The task is to pick out, from 11 crystals of three elements, one with a minimum direct gap of 0.5 eV within 0.1 eV. The candidates are calculated singly with rev-vdW-DF2 in VASP 6.6.1. The table gives the known mean atomic mass of each candidate.

```
candidate,mean atomic mass (u)
Sn2TeSe (P2_1/m),111.00
ZnHgS2 (P-3m1),82.52
Sn5PbO6 (P4mm),74.73
B2SeC (R3m),28.15
AuBiCl4 (Cmmm),91.29
ReNCl4 (I4),57.00
SnPbBr4 (P2/m),107.59
Sc6Te7Se2 (C2/m),88.06
HgPbS2 (P3m1),117.98
Mg3Sn5O8 (P4mm),49.65
Si3SnO6 (R3),29.90
```

In earlier results for crystals of three elements, those with a higher mean atomic mass have tended to show a smaller minimum direct gap, and we use that to choose the next candidate.

We began with Si3SnO6, whose minimum direct gap comes out at 1.9 eV. That is too high, so we moved to a crystal with a higher mean atomic mass: Sc6Te7Se2, at 88.06 u. It gives 1.2 eV. The result is above the target, so the next pick has a higher mean atomic mass. That is Sn2TeSe, with 111.00 u, and it gives 0.5 eV. This is the one we were looking for, found after three runs.